Here the question is which of 12 crystals that contain lanthanum reaches a Young's modulus of 45.8 GPa, give or take 5.0 GPa. The Young's modulus is computed for one candidate at a time, with PET-OMat-S in UPET. For each candidate, the mean nearest-neighbour distance is available from earlier calculations:

```
candidate       structure  mean nearest-neighbour distance (Å)
Ba2LaNi3O7           Pmmm                                2.153
La2AuPt3Sn4          Amm2                                2.842
LaCrFeO4              R3m                                2.058
LaEuAl8              Cmmm                                2.756
La2Ni4SiGe3          Amm2                                2.516
LaY3Al8             I-42d                                2.946
LaScIr4             F-43m                                2.831
LaZrTaO6             P312                                2.071
LaNbC2               R-3m                                2.379
La6AlPb            P4/mmm                                3.524
La4BiSb3            Pm-3m                                3.289
LaNiSb       half-Heusler                                2.866
```

The choice is guided by earlier results for crystals that contain lanthanum, in which a larger mean nearest-neighbour distance mostly goes with a lower Young's modulus.

LaY3Al8 is the first candidate. Its result is 131.9 GPa.

The value is too high. La6AlPb, whose mean nearest-neighbour distance is larger at 3.524 Å, comes next and gives 45.9 GPa.

With this result inside the tolerance, the search stops here, after two runs.